The question addressed here is at which biaxial strain in the (11-20) plane the volume per atom of In2SbAs (R3m) reaches 30.3 Å³, within 0.1 Å³, and it is answered by LDA calculations in SIESTA. Calculations are available only at -1.6, -0.8, 0, +0.8 and +1.6 %, so the answer can be given only in terms of these settings.

The first setting tried is 0 %, which gives 30.9 Å³.

It is established that stretching a crystal usually gives it more volume. As the value found up to this point is too high, the search continued at -1.6 %, where the calculation gave 30.3 Å³. No further calculation is required, as this result already lies within the tolerance.